**Setting the mean nearest-neighbour distance of LiGaAsCl (I2_12_12_1) by pressure**

The mean nearest-neighbour distance of LiGaAsCl (I2_12_12_1) depends on the pressure. Target: 2.3747 Å, tolerance 0.0040 Å. Each run is a PET-MAD-S 1.6 calculation in UPET. We can run at 0, 1.5, 3 and 6 GPa and at no other setting.

First run, at 3 GPa: 2.3489 Å.

Current result: too low. From physics, pressure usually brings the atoms closer together. So the search moves to 1.5 GPa. Result: 2.3728 Å. The target was 2.3747 Å. This result is within the tolerance, so the search stops.